Maximum zone-centre vibration frequency of CdTe (zinc blende) as a function of share of Te replaced by Se

For CdTe (zinc blende), which share of Te replaced by Se gives a maximum zone-centre vibration frequency of 178 cm⁻¹ within 2 cm⁻¹? Calculations with r2SCAN in the unnamed plane-wave code decide. The admissible settings are 0, 25, 50, 75 and 100 %, and no others.

The first run is at 0 % and gives 143 cm⁻¹. Since the first run already sat at an end of the range and came out too low, every remaining candidate lies on one side of it. Next: 25 %. Result: 161 cm⁻¹. By a straight line through the last two points, the target lies at about 49 %. Next run at 50 %, the nearest possible setting, gives 169 cm⁻¹. A straight line through the last two runs reaches the target at about 78 %. The nearest available setting is 75 %, which gives 173 cm⁻¹. Continuing in the same direction, to 100 %: 179 cm⁻¹. This is close enough to the target, and the search ends here after five runs.